**Reaching a target density for Sr3BiAs (Pm-3m) by adjusting the pressure**

In this example we search for a value of the pressure. At that value, the density of Sr3BiAs (Pm-3m) should be 4.81 g/cm³, give or take 0.03 g/cm³. We use PBE in CP2K for every run. Only the following settings can be chosen for a run: 0, 1.5, 3 and 4.5 GPa.

Let us start with 0 GPa. The result is 4.41 g/cm³.

The current value is too low. Here the physics helps, since pressure raises the density. The next setting is therefore 3 GPa. It gives 4.81 g/cm³.

We have hit the target within the tolerance. The search is over.